Using LDA in SIESTA, the maximum zone-centre phonon frequency without LO shift is calculated for one candidate after another, in order to find which of 12 crystals that contain sulfur reaches 589.04 cm⁻¹ within 10.00 cm⁻¹. The table below lists the volume per atom of each candidate, as obtained in earlier calculations.

| candidate | structure | volume per atom (Å³) |
|---|---|---|
| Pb2SeS | P4/nmm | 26.8 |
| Cd2Sn2Se3S | R3m | 23.5 |
| HfSO | P2_13 | 14.6 |
| Li2Ag4S3 | P-3m1 | 16.4 |
| GaS | P6_3/mmc | 20.7 |
| Sn4Se5S3 | P3m1 | 22.8 |
| Ca2MgS3 | P-3m1 | 20.1 |
| ZnPbS2 | R-3m | 20.0 |
| Sn3Se5S | P31m | 24.4 |
| PbAs2Te2S2 | R3m | 24.0 |
| TiSnS4 | P-3m1 | 19.6 |
| SnPb2S3 | Immm | 24.6 |

The choice is guided by earlier results for crystals that contain sulfur: where the volume per atom is larger, the maximum zone-centre phonon frequency without LO shift mostly takes a smaller value.

For SnPb2S3, the first candidate, the calculation gives 217.96 cm⁻¹.

The result lies below the target. The next choice is therefore HfSO, whose volume per atom of 14.6 Å³ is smaller. Its result is 624.29 cm⁻¹.

The last two results, joined by a straight line, point to a volume per atom of about 15.5 Å³. The nearest candidate left is Li2Ag4S3 (16.4 Å³), which gives 363.40 cm⁻¹.

Since the required volume per atom should lie between 14.6 Å³ and 16.4 Å³, as the results and the guiding rule indicate, and since no untried candidate has a volume per atom in that interval, the search closes without a result. The closest value found was HfSO's, 624.29 cm⁻¹.